The question was which pressure gave Zr3TiO8 (I4/mmm) a lattice parameter a of 4.978 Å, within 0.002 Å. It was answered with calculations using PET-MAD-S 1.6+D3(BJ) in UPET. The workflow allowed runs at 0, 2, 4 and 6 GPa and at no other settings.

The search began at 0 GPa, which gave 5.005 Å.

The run left the value too high. As pressure usually shortens the lattice parameters, the setting was moved to 4 GPa, and the result was 4.979 Å. The target was reached at 4 GPa, with 4.979 Å, after two runs.